Selection from crystals of the CsCl type for a given maximum instantaneous d-shell moment

Looking among 13 crystals of the CsCl type for a maximum instantaneous d-shell moment of 1.58 μB within 0.08 μB. Maximum instantaneous d-shell moment is calculated for one candidate at a time, with PBEsol+DMFT in w2dynamics 1.1.5 on the bands of Quantum ESPRESSO 7.5. The input structures are PBEsol relaxed structures. The DMFT results are for the paramagnetic state at 600 K. Each candidate already has a calculated maximum lasting d-shell moment, listed below.

```
candidate  max. lasting moment of a d shell (μB)
WMo                                        0.065
TaMo                                       0.036
NbMo                                       0.022
MnRu                                       3.001
GaCo                                       0.204
MnNi                                       3.535
AgRu                                       0.474
TiCo                                       0.428
CoW                                        0.702
MnFe                                       1.963
CoCu                                       1.126
FeCo                                       2.318
GaNi                                       0.039
```

Earlier results for crystals of the CsCl type show that those with a larger maximum lasting d-shell moment mostly have a larger maximum instantaneous d-shell moment. This guides the choice.

Start with MnRu. Its maximum instantaneous d-shell moment is 3.31 μB. To bring the result down, TiCo was tried, having a smaller maximum lasting d-shell moment of 0.428 μB. It gives 1.62 μB. This is the crystal sought, found after two runs.